A crystal with a set density of states near the Fermi level among crystals of space group P4/mmm that contain ruthenium

Candidates: 11 crystals of space group P4/mmm that contain ruthenium. Wanted: a density of states near the Fermi level of 0.6 states/eV per atom, tolerance 0.1 states/eV per atom. The density of states near the Fermi level is computed candidate by candidate with r2SCAN in the unnamed code. Known mean nearest-neighbour distances from earlier calculations, listed by candidate:

| candidate | mean nearest-neighbour distance (Å) |
|---|---|
| Ti2Al5Ru | 2.72 |
| NbIrRu2 | 2.74 |
| Cu2AgRu | 2.62 |
| Ba2ZrRuO6 | 2.20 |
| Al3Co2Ru | 2.49 |
| Ba2TiRuO6 | 2.14 |
| IrRuSi4 | 2.44 |
| Ti2AlRu3 | 2.62 |
| Ba2HfRuO6 | 2.20 |
| Al2Ru | 2.53 |
| La2TiRuO6 | 2.10 |

The search relies on earlier results for crystals of space group P4/mmm that contain ruthenium. In these, the density of states near the Fermi level is mostly higher where the mean nearest-neighbour distance is larger. NbIrRu2 is calculated first. It gives 0.9 states/eV per atom. That is too high. Next comes a crystal with a smaller mean nearest-neighbour distance: IrRuSi4, at 2.44 Å. It gives 0.5 states/eV per atom. This is the crystal that was looked for. The search ends here.